## Picking a crystal with a set ionisation energy from films that contain selenium

This brief searches 16 films that contain selenium for one whose ionisation energy is 5.833 eV, to within 0.070 eV. Each candidate is calculated in turn with PBEsol, using VASP.

For each candidate, the band gap is already available from earlier calculations.

```
candidate          crystal structure                    film  band gap (eV)
NaInSe2(11-20)                  R-3m                   6.0 Å           0.95
Sn2Sb2Te4Se(010)                  Cm                   6.1 Å           0.51
HgSe(110)                zinc blende                   6.6 Å           0.66
Sn2PbTe2Se(11-20)               P3m1                   8.8 Å           0.60
Sn2PbSe3(11-20)                P-3m1                   8.5 Å           0.69
AlAgSe2(110)                   I-42d                   4.2 Å           2.55
Cd5SeS4(100)                    Imm2                   4.2 Å           2.05
AlGaSe3(010)                      Cm                   5.7 Å           0.90
Sn4PbTe4Se(100)               I4/mmm                   8.8 Å           0.24
ZnSe(11-20)                 wurtzite                   4.0 Å           2.77
ZnCd3Se4(11-20)                 P3m1                   6.3 Å           1.85
MgZnSe2(110)                   I-42d                   4.1 Å           2.73
Li2Se(111)              antifluorite                   6.9 Å           3.20
Zn3SeS2(100)                    Imm2                   7.7 Å           2.28
Ge5Te2Se2S(11-20)                R3m                   6.0 Å           0.54
Hf3Se2O4(101)                      –  9 Å, Se at the surface           1.31
```

For films that contain selenium, earlier results suggest that the band gap and the ionisation energy tend to rise together. Candidates with a larger band gap are therefore expected to have a higher ionisation energy.

First in line is Sn2Sb2Te4Se(010), with a calculated value of 4.257 eV.

To bring the value up, the search moves to a larger band gap. With 2.73 eV, MgZnSe2(110) is chosen, and it gives 6.127 eV.

A linear estimate based on the last two results points to a band gap of about 2.38 eV, and Zn3SeS2(100), the nearest remaining candidate at 2.28 eV, yields 5.922 eV.

Next comes Cd5SeS4(100), whose band gap of 2.05 eV is closest to the linear estimate of 2.08 eV. Its result is 5.915 eV.

Too high. A smaller band gap should help, so ZnCd3Se4(11-20) (1.85 eV) comes next and yields 5.864 eV.

With this result, the search has found its crystal after five runs.